Here the task is to find, among 11 crystals that contain hafnium, a crystal whose density of states near the Fermi level is 1.056 states/eV per atom, with a tolerance of 0.010 states/eV per atom. Each candidate is calculated separately with PBE, running VASP.

I start from the mean nearest-neighbour distance of the candidates, which is known from earlier calculations:

```
candidate          mean nearest-neighbour distance (Å)
Hf2SiC (Pmmn)                                    2.347
HfTaNb2Si4 (Pmm2)                                2.631
HfWSi (P3m1)                                     2.565
Hf2CN (R-3m)                                     2.291
ZrHfCrN3 (P3m1)                                  2.182
LiHf (WC type)                                   2.963
HfMoS5 (I4mm)                                    2.293
Hf2Ni2Sn (P4/mbm)                                2.641
HfTi3As3C (R3m)                                  2.473
Hf2TiNb2N5 (I4mm)                                2.178
Hf2Ti3C2N3 (Imm2)                                2.173
```

Earlier results tell me that, for crystals that contain hafnium, the density of states near the Fermi level mostly follows the mean nearest-neighbour distance. This guides which candidate I try next.

The first candidate is ZrHfCrN3. It gives 0.332 states/eV per atom. That is too low, so I turn to a crystal with a larger mean nearest-neighbour distance: LiHf, at 2.963 Å. It gives 1.063 states/eV per atom. This is close enough to the target of 1.056 states/eV per atom, so I stop here with this crystal after two runs.